The longitudinal speed of sound of crystals that contain aluminium and the search for a target value

We searched 12 crystals that contain aluminium for one with a longitudinal speed of sound of 5.0 km/s, within 0.1 km/s. Each candidate was calculated in turn with MACE-MPA-0 in MACE. For each candidate, the table gives the known mean atomic mass.

| candidate | structure | mean atomic mass (u) |
|---|---|---|
| Al3Ni | Cu3Au type | 35 |
| Al3NiRhIr | P3m1 | 72 |
| Al2SbAs | P-4m2 | 63 |
| Lu2NbAlO7 | Cm | 53 |
| Al2CuRu | Cmme | 55 |
| MnZnAlCu | P4mm | 53 |
| YAlIn2N4 | I-4 | 50 |
| AlGa2AsP2 | P3m1 | 51 |
| Al4SbAs2P | R3m | 51 |
| Al2PN | R3m | 25 |
| AlN | wurtzite | 20 |
| Al5Ni2Pt2Ir | Cm | 83 |

We guided the choice by a trend seen in earlier results for crystals that contain aluminium. Those with a higher mean atomic mass mostly show a lower longitudinal speed of sound. For Al2PN, the first candidate, the longitudinal speed of sound is 8.2 km/s. To lower the result, we chose Al2SbAs, whose mean atomic mass is higher (63 u). This gives 5.0 km/s. The result lies within the tolerance. This crystal is the one sought for a target of 5.0 km/s, found after two runs.